Tuning the volume per atom of Fe3CoB2 (Fmm2) through the strain along [010] under uniaxial stress

To find where the volume per atom of Fe3CoB2 (Fmm2) equals 8.946 Å³ within 0.006 Å³, we vary the strain along [010] under uniaxial stress and calculate each setting with MACE-MPA-0 in MACE. We compute this quantity only at 0, +0.8, +1.6 and +2.4 %.

A first calculation at 0 % gives 8.908 Å³. The value so far is too low. Since stretching a crystal usually gives it more volume, the next run uses +1.6 %, which gives 8.985 Å³. The straight line through the two most recent points crosses the target at roughly +0.79 %. Running at +0.8 %, as close as the settings allow, gives 8.947 Å³. This result lies within the tolerance, and the search ends.